The lattice parameter c of Si7Ge3Sn4 (R3m) is to reach 69.929 Å, within 0.060 Å, by choice of the pressure. Runs use r2SCAN in the unnamed plane-wave code. The available settings are limited to 0, 1.5, 3 and 4.5 GPa.

The search starts at 0 GPa, with a result of 71.101 Å. The value so far is too high. Since pressure usually shortens the lattice parameters, the next run uses 3 GPa, which gives 70.279 Å. A linear estimate through the last two results gives about 4.3 GPa. Nearest available is 4.5 GPa: 69.914 Å. This is within the tolerance. The search is complete after three runs.